Selecting among crystals of four elements by Debye temperature

Here the aim is to find, among 15 crystals of four elements, one with a Debye temperature of 251.22 K, within 6.00 K. The calculations use Stillinger-Weber in LAMMPS and cover one candidate at a time. For each candidate, the volume per atom is already known from earlier calculations. The following table gives these values.

```
candidate           volume per atom (Å³)
Hg6TeSe4S (P3m1)                   28.43
Zn2CdHg2Te5 (Cm)                   31.51
Zn3CdTe2Se2 (Fmm2)                 26.82
Cd6Te3Se2S (P3m1)                  30.20
Zn5HgTe5S (Cm)                     27.57
ZnCd2Hg2Te5 (Imm2)                 32.66
Cd4HgTe2Se3 (Cm)                   30.14
Hg8Te6SeS (Pmm2)                   31.75
ZnCd3HgSe5 (Cc)                    26.73
Zn3Cd3Te4S2 (Pm)                   27.91
Zn2Cd2SeS3 (Fmm2)                  23.01
Zn2Cd3Se2S3 (R3m)                  24.02
Cd4TeSeS2 (Cm)                     27.66
Zn3Cd2HgS6 (P1)                    22.25
Zn3CdTe3S (Pmm2)                   27.32
```

Among crystals of four elements, the volume per atom and the Debye temperature mostly move in opposite directions. So a larger volume per atom points to a lower Debye temperature. This guides the next choice. Hg6TeSe4S is the first candidate. Its Debye temperature is 161.35 K. The result is too low. The next candidate is Zn2Cd2SeS3, with a smaller volume per atom of 23.01 Å³. It gives 316.54 K. This is too high. So the next candidate should have a larger volume per atom. It is Zn3CdTe2Se2, with a volume per atom of 26.82 Å³. It gives 252.07 K. This crystal is the one sought. The search took three runs.